Aim of this series: pick out, from 13 crystals of space group P3m1, a crystal with a minimum direct gap of 6.8 eV within 0.2 eV, calculating one candidate at a time with HSE06 in the unnamed plane-wave code. Structures used here came from an earlier relaxation with PBEsol.

Candidates, with their mean atomic mass already known:

| candidate | mean atomic mass (u) |
|---|---|
| Al2BN3 | 17.8 |
| Zn2Cd2TeS3 | 72.4 |
| MgZnSnO3 | 42.7 |
| HfSi3O8 | 32.6 |
| CdPbSe2 | 119.4 |
| ZnHgSeS | 94.3 |
| MgZn3O4 | 35.6 |
| Mg2Cd2TeS3 | 62.2 |
| YAl3Ga2N6 | 32.8 |
| Y3ScIn4B4N12 | 40.9 |
| Si3CO8 | 18.7 |
| LaSc3O6 | 37.0 |
| In2CS | 68.4 |

For crystals of space group P3m1, earlier results showed mean atomic mass and minimum direct gap moving in opposite directions: where the mean atomic mass was higher, the minimum direct gap was mostly smaller. The candidates were chosen accordingly.

The first crystal calculated was Y3ScIn4B4N12, with a result of 1.2 eV. Too low, so a crystal with a lower mean atomic mass was taken next: Si3CO8 (mean atomic mass 18.7 u). It gave 6.9 eV. Its result lay within the tolerance, so this was the crystal looked for. The search ended after two runs.